## Searching crystals of space group Cmcm for a target band gap

I look among 9 crystals of space group Cmcm for one with a band gap of 1.24 eV within 0.10 eV, calculating each candidate in turn with PBE in CP2K 2026.2. The geometries used here had been relaxed with PBEsol in advance. Each candidate's mean atomic mass is known beforehand and appears below.

| candidate | mean atomic mass (u) |
|---|---|
| Nb3N5 | 43.6 |
| ZnTe | 96.5 |
| YRe2SiC | 100.3 |
| Li2TeO4 | 29.4 |
| Li2SO4 | 15.7 |
| TaSbO5 | 54.7 |
| HfMnSi | 87.2 |
| RbKHgO2 | 71.4 |
| Li2SeO4 | 22.4 |

For crystals of space group Cmcm, a higher mean atomic mass has mostly gone with a smaller band gap in earlier results, and this guided my choice.

1. YRe2SiC comes first, and its band gap is 0.00 eV.
2. The result is too low. I move to a lower mean atomic mass and try HfMnSi (87.2 u), which gives 0.00 eV.
3. To bring the value up, I pick TaSbO5, with a lower mean atomic mass (54.7 u), and get 1.28 eV.

This crystal meets the target of 1.24 eV, which ends the search.